Here we search 12 crystals of space group P3m1 that contain nitrogen for one with a Young's modulus of 362 GPa, with a tolerance of 10 GPa. Each step is a PBEsol calculation in the unnamed code for a single candidate. Earlier calculations give the formation energy for every candidate, as shown in the following table.

```
candidate	formation energy (eV/atom)
ZrHf2VN4	-1.59
Zr2HfC2N	-1.32
Ti2MoCN2	-1.20
Al5GaN6	-1.32
TaVN	-0.96
NbW2CN2	-0.57
Ga2In4As3N3	0.05
Zr2Ta2CN	-0.90
ZrHf2C2N	-1.34
AlIn3N4	-0.28
Y3ScAl4In4N12	-0.87
Ga6PN5	-0.42
```

For crystals of space group P3m1 that contain nitrogen, earlier results suggest that a higher formation energy usually goes with a lower Young's modulus. This helps us decide which candidate to try.

To begin, we take Zr2Ta2CN, which gives 177 GPa. Since the value falls short, we look for a lower formation energy. ZrHf2VN4 has −1.59 eV/atom, and its result is 367 GPa. This is within the tolerance of the target, so this crystal is the one we were looking for.